I wanted to find out which of 8 crystals that contain gallium had a maximum zone-centre phonon frequency without LO shift of 283 cm⁻¹, within 10 cm⁻¹. The candidates were calculated one at a time with SevenNet-l3i5 in SevenNet.

Before the search, the volume per atom of each candidate was collected from earlier calculations:

| candidate | structure | volume per atom (Å³) |
|---|---|---|
| Ti4TaAlGa4 | C2/m | 16.0 |
| YScGaN3 | Imm2 | 12.2 |
| LaYGa2O6 | I-42m | 11.7 |
| Ga2Cd3Pt3 | Pmm2 | 18.9 |
| Ga2NiSe2S2 | C2 | 22.3 |
| GaNiCuAg | F-43m | 13.7 |
| MnGaInO4 | R3m | 12.6 |
| GaPd3BiS2 | R-3m | 19.2 |

For crystals that contain gallium, earlier results had shown that a larger volume per atom mostly went with a lower maximum zone-centre phonon frequency without LO shift. The next candidate was chosen with this in mind.

I started with YScGaN3, which gave 594 cm⁻¹.

The value was too high. The next candidate therefore had a larger volume per atom: Ga2Cd3Pt3, with 18.9 Å³, which gave 278 cm⁻¹.

This crystal was therefore the one sought, found after two runs.